For ScSbTeSe2 (single layer), we search for the biaxial strain in its plane that brings the mean nearest-neighbour distance to 2.826 Å within 0.001 Å. Each run is a TPSS calculation in VASP. The choice is limited to 0, +0.5, +1 and +2 %. Runs at other settings are not possible.

Our starting point is 0 %, which gives 2.822 Å. The result so far is too low, and stretching a crystal usually moves its atoms apart. On that basis the search continues with +1 %, which returns 2.831 Å. From the last two runs, a linear estimate gives about +0.44 %. At +0.5 %, the nearest available setting, the result is 2.826 Å. This is within the tolerance, so the search ends here.